The question addressed by these PBE calculations in CP2K 2026.2 is at which biaxial strain in its plane the band gap of SnSe (single layer) equals 0.655 eV, within a tolerance of 0.020 eV. Runs can be performed at -2, -1, 0, +1 and +2 %, and at no settings in between.

The search begins at 0 %, with a result of 0.949 eV.

The value is above the target. Since one run alone does not indicate the direction, a second calculation follows at +1 %, yielding 1.054 eV.

A straight line through the last two runs reaches the target at about -2.8 %. The nearest available setting is -2 %, which gives 0.645 eV.

The result lies within the tolerance, and the search is complete after three runs.